Which of 13 crystals of three elements has a transverse speed of sound of 4.575 km/s, to within 0.100 km/s? The transverse speed of sound is calculated for one candidate at a time, with r2SCAN+rVV10 in the unnamed code. The mean atomic mass needs no calculation, as it is known for all candidates. It is shown in the table below.

| candidate | structure | mean atomic mass (u) |
|---|---|---|
| AlGa5N6 | P3m1 | 38.3 |
| GaInAs2 | R3m | 83.6 |
| AlOs2Mo | Heusler | 125.8 |
| SrSb2O6 | P-31m | 47.5 |
| TaAlFe2 | Heusler | 79.9 |
| Zn2TeSe | P3m1 | 84.3 |
| BaSr3Si8 | R32 | 52.1 |
| GaAlN2 | P3m1 | 31.2 |
| PbSb2O6 | R3 | 60.7 |
| Ti2CN | P4/mmm | 30.4 |
| BaMg4Si3 | P4/mmm | 39.9 |
| GaCuSe2 | P-4m2 | 72.8 |
| Ca4Sb2O | I4/mmm | 60.0 |

In earlier results for crystals of three elements, crystals with a higher mean atomic mass have usually had a lower transverse speed of sound. The search makes use of this trend.

The first candidate is Ti2CN, whose transverse speed of sound comes out at 6.418 km/s.

To bring the value down, we pick a crystal with a higher mean atomic mass: GaCuSe2, at 72.8 u. This gives 2.365 km/s.

From a straight line through the two most recent results, we need a mean atomic mass of about 49.7 u. SrSb2O6, with 47.5 u, is the closest of the remaining candidates and gives 3.064 km/s.

This is too low, so the next candidate should have a lower mean atomic mass: GaAlN2, with 31.2 u. It gives 5.052 km/s.

A straight line through the last two results puts the target at a mean atomic mass of about 35.1 u. Of the remaining candidates, AlGa5N6 comes nearest (38.3 u), and it gives 4.515 km/s.

The search ends with AlGa5N6, whose value of 4.515 km/s is within the tolerance.